We want the strain along [100] under uniaxial stress at which ZrHf2TiO8 (Cmm2) has an effective hole mass of 2.10 mₑ, to within 0.01 mₑ, and we find it with PBE calculations in VASP. Only -3, -2, -1 and 0 % are available as settings for the runs.

The search opens at 0 %, with a result of 2.15 mₑ.

The opening run sat at one end of the range of settings, and its value was too high. With only one direction left to explore, we move to -1 %, which produces 2.09 mₑ.

This is close enough to the target of 2.10 mₑ, and the search stops.